The question is at which strain along [110] under uniaxial stress the band gap of SiO2 (rutile) comes to 4.979 eV, within 0.020 eV. It was answered by calculations with PBEsol using SIESTA 5.4.2. No settings other than -1.2, 0, +1.2 and +2.4 % can be used in the calculations.

Initially, a value of 5.197 eV was obtained at 0 %.

As the value was too high and the direction of change was not yet known, a second run was made at +2.4 %. It gave 4.967 eV. This lies within the tolerance, and the search was ended after two runs.